# Picking one of the crystals that contain copper by its mean nearest-neighbour distance

We search 11 crystals that contain copper for a mean nearest-neighbour distance of 2.396 Å, allowing a deviation of 0.020 Å. The calculations, one candidate at a time, use LAK in VASP 6.6.1.

Below you find the mean atomic mass of each candidate, taken as known before the search starts.

| candidate | structure | mean atomic mass (u) |
|---|---|---|
| TiCu2AgW | I4mm | 93 |
| Li2VCuS4 | P-42m | 32 |
| NbCu2Pt | P4/mmm | 104 |
| Ni3Cu3Sn2 | Amm2 | 76 |
| CuPt | R-3m | 129 |
| Hf2Cu | I4/mmm | 140 |
| CuBiF4 | R-3m | 58 |
| CuIr | R-3m | 128 |
| NiCu2 | fluorite | 62 |
| CuTeCN | P6_3mc | 54 |
| LiTaCu2S4 | P-42m | 55 |

Among crystals that contain copper, earlier results show that the mean nearest-neighbour distance is mostly larger when the mean atomic mass is higher, which gives us a sensible order in which to test the candidates. We start with CuTeCN, whose mean nearest-neighbour distance comes out as 1.586 Å. That falls short of the target, so we move to Hf2Cu, which has a higher mean atomic mass of 140 u. The calculation gives 2.880 Å. From the last two results, a linear estimate gives a mean atomic mass of roughly 108 u. Among the candidates left, NbCu2Pt is nearest with 104 u. The result is 2.679 Å. A straight line through the last two results puts the target at a mean atomic mass of about 53 u. Nearest remaining: LiTaCu2S4 (55 u), which gives 2.351 Å. A straight line through the last two results puts the target at a mean atomic mass of about 62 u. Of the candidates left, NiCu2 is closest, at 62 u. It gives 2.398 Å. With this result the search is over, because this crystal is the one being sought.